**Screening of crystals that contain indium for a target band gap**

This section searches 12 crystals that contain indium for a band gap of 0.29 eV within 0.06 eV, calculating one candidate at a time with PBEsol in CP2K. The crystal structures had previously been relaxed with r2SCAN.

Known values of the mean atomic mass for the candidates are as follows.

| candidate | mean atomic mass (u) |
|---|---|
| Ga5InN6 (P3m1) | 45.6 |
| InAg3Au (R3m) | 127.1 |
| InGaZnO4 (R3m) | 44.8 |
| YSc2In2N5 (C2/c) | 47.8 |
| In2O3 (Pbcn) | 55.5 |
| LaMgInO4 (I4mm) | 48.9 |
| ScGa2InO6 (R3) | 39.5 |
| In3Ni2Cu (Cmmm) | 87.6 |
| YScInN3 (Imm2) | 48.5 |
| CaInAsSe (R3m) | 77.2 |
| Al2InAs2P (P3m1) | 58.3 |
| InBSb2 (P3m1) | 92.3 |

In earlier results for crystals that contain indium, the mean atomic mass and the band gap mostly move in opposite directions, a higher mean atomic mass corresponding to a smaller band gap. This trend directs the search.

The search begins with LaMgInO4. Its band gap is 1.40 eV.

Since the value is too high, the search moves to a higher mean atomic mass and takes InBSb2 (92.3 u), which yields 0.00 eV.

A straight line through the two latest results reaches the target at a mean atomic mass near 83.3 u. With 87.6 u, In3Ni2Cu is the nearest remaining candidate and gives 0.00 eV.

The result falls short of the target. The next candidate is therefore CaInAsSe, whose mean atomic mass is lower at 77.2 u. Its result is 0.30 eV.

This crystal is therefore the one sought, and the search ends.